Which of 9 crystals that contain gallium has a maximum zone-centre phonon frequency without LO shift of 155 cm⁻¹, within 10 cm⁻¹? We answer this by calculating the maximum zone-centre phonon frequency without LO shift of one candidate after another with rVV10 in the unnamed plane-wave code.

For each candidate, the mean nearest-neighbour distance from earlier calculations is given below.

\begin{tabular}{lrr}
\hline
candidate & structure & mean nearest-neighbour distance (Å) \\
\hline
Ga2Te2Se & R-3m & 2.7961 \\
GaInSe2 & P6\_3mc & 2.6112 \\
GaInS3 & Cmc2\_1 & 2.3700 \\
Ga2CuS4 & P-3m1 & 2.3147 \\
Ga2B2AsN3 & Pmm2 & 1.7275 \\
GaTe & C2/m & 2.5975 \\
GaInSe2 & R3m & 2.6115 \\
Ga2PN & P-6m2 & 2.1244 \\
Ga2Se3 & Pnma & 2.4483 \\
\hline
\end{tabular}

Among crystals that contain gallium, a larger mean nearest-neighbour distance mostly goes with a lower maximum zone-centre phonon frequency without LO shift, according to earlier results. The search uses this trend.

As the first candidate, Ga2B2AsN3 has a maximum zone-centre phonon frequency without LO shift of 1043 cm⁻¹. Being above the target, the result calls for a larger mean nearest-neighbour distance. The next candidate, GaInSe2 (R3m) at 2.6115 Å, gives 249 cm⁻¹. A straight line through the two most recent results meets the target at a mean nearest-neighbour distance near 2.7162 Å. The nearest remaining candidate, Ga2Te2Se with 2.7961 Å, gives 160 cm⁻¹. This crystal meets the target, and no further candidates are examined.